## Finding the biaxial strain in the (001) plane that gives Hf2GeSnO8 (Immm) a chosen minimum direct gap

The minimum direct gap of Hf2GeSnO8 (Immm) is to be brought to 1.87 eV, within 0.02 eV, by varying the biaxial strain in the (001) plane. Each run is a PBE calculation in FLEUR. The accessible settings are limited to -2.4, -1.6, -0.8 and 0 %.

First run: -0.8 %, giving 1.99 eV. The result exceeds the target. A second run, at 0 %, shows the direction and gives 1.86 eV. This lies within the tolerance of the target, so no further run is needed. Total: two runs.